For Ni3AuSn4 (P2/m), the share of Ni replaced by Co is sought that yields a volume per atom of 17.82 Å³, with a tolerance of 0.01 Å³. Answers are obtained from PBEsol calculations carried out with GPAW 26.7.0. The available runs are restricted to settings of 0, 33.3, 66.7 and 100 %.

A first calculation is made at 100 %, giving 17.74 Å³. A result that is too low at the outermost setting leaves only one direction open. The subsequent run therefore used 66.7 %, for which the value was 17.82 Å³. The value thus meets the target of 17.82 Å³ within the stated tolerance, and the search ends here after two runs.